Which of 11 crystals of space group Pm-3m has a longitudinal speed of sound of 6.001 km/s, within 0.200 km/s? We calculate the longitudinal speed of sound for one candidate at a time, with PET-OMat-S in UPET.

One property is known from the start: the mean atomic mass. The table lists it for every candidate.

| candidate | mean atomic mass (u) |
|---|---|
| Sc3SnB | 53 |
| Fe3SnC | 60 |
| ZnCr3N | 47 |
| Mg8Si3Ge | 29 |
| MgPb3Se4 | 120 |
| ZrHf3N4 | 85 |
| MgNi3C | 42 |
| Sc3AlSi | 38 |
| Pb4Se3S | 137 |
| HoY3N4 | 61 |
| Zr3VC4 | 47 |

Among crystals of space group Pm-3m, a higher mean atomic mass mostly goes with a lower longitudinal speed of sound, according to earlier results. The search uses this to pick the next candidate. Zr3VC4 comes first. It gives 8.316 km/s. That is too high. So the next crystal should have a higher mean atomic mass. We pick ZrHf3N4, with 85 u. It gives 5.976 km/s. This crystal is the one that was sought, and the search stops.